We wish to determine the share of Al replaced by Sc that brings the Poisson's ratio of AlN (zinc blende) to 0.306, to within 0.006. The calculations are made in VASP 6.6.1 with PBEsol. Only the settings 0, 25, 50, 75 and 100 % are available for the calculations.

A first calculation is made at 0 %. The result is 0.253. With the first run at an end of the range and its result too low, the remaining candidates lie on one side. 25 % is run next and gives 0.310. This lies within the tolerance, and we stop the search at this point. An interpolation between the runs suggests that the value of exactly 0.306 corresponds to roughly 23.2 %.